Setting the biaxial strain in the (001) plane for a given minimum direct gap of KNaPt4Se3S3 (Cm)

The question is at which biaxial strain in the (001) plane the minimum direct gap of KNaPt4Se3S3 (Cm) reaches 0.933 eV, within 0.006 eV. It is answered by PBE calculations in VASP 6.6.1. Runs can be performed at the following settings only: -1.6, -0.8, 0, +0.8 and +1.6 %.

First, 0 % is tried. This gives 0.998 eV. Too high a value is found, but one run does not show the direction. A second run at −0.8 % gives 1.024 eV. About +2.00 % is obtained as a linear estimate from the last two runs. +1.6 % is the nearest setting available, and 0.933 eV is found there. This result is accepted, as it falls within the tolerance of the target. The search required three runs.